To find which of 10 crystals of space group R3m that contain carbon comes within 3.00 GPa of an elastic constant C13 of 52.10 GPa, I ran MACE-MPA-0 in MACE 0.3.16 for one candidate at a time.

Previous calculations provide the formation energy for all candidates, as follows:

```
candidate,formation energy (eV/atom)
HfWSiC,-0.35
Si6SnC,0.23
Ti2Si3C5,-0.17
ZrWSiC,-0.33
GeSnC3,0.98
Si9C,0.18
HfTa2NbC4,-0.74
HfSi7C8,-0.17
TiTaC,-0.62
TiWSiC,-0.44
```

The choice of candidates rests on earlier results for crystals of space group R3m that contain carbon: those with a higher formation energy mostly have a lower elastic constant C13.

1. HfWSiC comes first. The calculation gives 88.22 GPa.
2. That is too high, so the next candidate has a higher formation energy: Si9C, at 0.18 eV/atom. It gives 50.55 GPa.

That meets the target of 52.10 GPa, and the search stops after two runs.